Search for MnFeCo2Ni4 (Pmm2): at what biaxial strain in the (001) plane is the maximum atomic spin moment equal to 2.81 μB, within 0.01 μB? Each run is a PBEsol calculation in VASP. Runs are available only at 0, +0.75, +1.5 and +2.25 %.

Starting at 0 % gives 2.73 μB. First run: extreme setting, value too low. Remaining settings lie on one side. Run at +0.75 % gives 2.76 μB. By a straight line through the last two results, the target lies near +2.00 %. So the next run is at +2.25 %. It gives 2.86 μB. A straight line through the two latest runs meets the target at about +1.50 %. At +1.5 %, the nearest setting, the run gives 2.81 μB. This meets the target. At +1.5 % the value is 2.81 μB. The search took four runs.

For reference, the table repeats all runs in the order they were carried out.

| strain (%) | max. spin moment of an atom (μB) |
|---|---|
| 0 | 2.73 |
| 0.75 | 2.76 |
| 2.25 | 2.86 |
| 1.5 | 2.81 |